We search 10 crystals of space group R-3m that contain oxygen for a shear modulus of 49.4 GPa, within 3.0 GPa, calculating one candidate at a time with PBEsol in VASP. The table below collects the volume per atom of each candidate, as earlier calculations give it.

\begin{tabular}{lr}
\hline
candidate & volume per atom (Å³) \\
\hline
NaSbO2 & 14.2 \\
CuBiO2 & 17.1 \\
MgZnO2 & 9.5 \\
LiAu3O2 & 15.8 \\
ScGaCu2O4 & 11.8 \\
CoPdO2 & 10.1 \\
InOF & 11.9 \\
SrZnO2 & 18.6 \\
GaIn3Cd2O8 & 13.3 \\
CdHgO2 & 16.5 \\
\hline
\end{tabular}

Earlier results for crystals of space group R-3m that contain oxygen show that those with a larger volume per atom mostly have a lower shear modulus. We use that to pick which candidate to try.

1. We try LiAu3O2 first and find 9.4 GPa.
2. Since we're below the target, we try ScGaCu2O4, with its smaller volume per atom of 11.8 Å³. It gives 50.2 GPa.

So this is the crystal we are looking for, and we stop after two runs.